# Which of the films with (010) faces has the wanted band gap

Among 13 films with (010) faces, which one has a band gap of 2.60 eV, within 0.10 eV? PBEsol calculations in Quantum ESPRESSO 7.5 are run for one candidate at a time. Mean nearest-neighbour distance for each candidate, from earlier calculations:

| candidate | crystal structure | film | mean nearest-neighbour distance (Å) |
|---|---|---|---|
| Ta2W2Mo(010) | Cm | 6.7 Å | 2.70 |
| Nb2AsP(010) | Imm2 | 6.8 Å | 2.49 |
| AlGaIn2P4(010) | Cm | 6.0 Å | 2.38 |
| TiIrSi2(010) | Pmc2_1 | 9.3 Å | 2.38 |
| Li2AgCl3(010) | Immm | 7.9 Å | 2.53 |
| TiSi(010) | Cmmm | 16.5 Å | 2.62 |
| La3YO6(010) | Cm | 5.8 Å | 2.24 |
| Al3Ga2P4N(010) | Cm | 7.4 Å | 2.15 |
| Y2HfSiO7(010) | Cm | 4.6 Å | 1.85 |
| TaNb2N3(010) | Cm | 5.9 Å | 2.10 |
| CuAuSn2(010) | Imm2 | 5.2 Å | 2.64 |
| LaNbO4(010) | C2/c | 5.7 Å | 1.93 |
| ZnCdF4(010) | Cmmm | 14.0 Å | 2.07 |

For films with (010) faces, earlier results indicate that the band gap is mostly smaller where the mean nearest-neighbour distance is larger. The search uses this to decide which candidate to try. The search starts with TiSi(010). The result is 0.00 eV. The result is below the target. Al3Ga2P4N(010) has a smaller mean nearest-neighbour distance (2.15 Å) and is tried next. It gives 1.41 eV. This is too low. The next candidate is LaNbO4(010), whose mean nearest-neighbour distance is smaller, at 1.93 Å. It gives 4.23 eV. A straight line through the last two results puts the target at a mean nearest-neighbour distance of about 2.06 Å. Of the candidates left, ZnCdF4(010) comes nearest, with 2.07 Å. It gives 2.67 eV. This crystal meets the target. Done.